**Screening crystals of three elements for a set bulk modulus**

Candidate by candidate, PET-OMAD-S calculations in UPET test 12 crystals of three elements for a bulk modulus within 8.00 GPa of 237.31 GPa.

From earlier calculations, the volume per atom of each candidate is known. The values are as follows.

| candidate | volume per atom (Å³) |
|---|---|
| Na2Ag4S3 (C2/m) | 19.600 |
| TaNb4P5 (P-6m2) | 15.515 |
| Nb2AsC (P6_3/mmc) | 14.063 |
| LiMgSn (P6_3/mmc) | 21.568 |
| TaNbMo2 (Heusler) | 16.307 |
| ZrTi2C3 (Immm) | 10.907 |
| Sc6AlN7 (R-3m) | 10.722 |
| MoSiC2 (Ima2) | 11.519 |
| Cd7SeS6 (R3m) | 25.197 |
| ZrSiO4 (I4_1/a) | 9.774 |
| Li3Ag3Sn2 (Pmm2) | 17.299 |
| GaIn2Se3 (P-3m1) | 23.275 |

The search draws on a trend in earlier results for crystals of three elements. Those with a larger volume per atom mostly show a lower bulk modulus.

Sc6AlN7 goes first, with a bulk modulus of 198.73 GPa. To raise the value, we try ZrSiO4, with a volume per atom of 9.774 Å³, which is smaller. It returns 235.28 GPa. That matches the target of 237.31 GPa, and the search ends after two runs.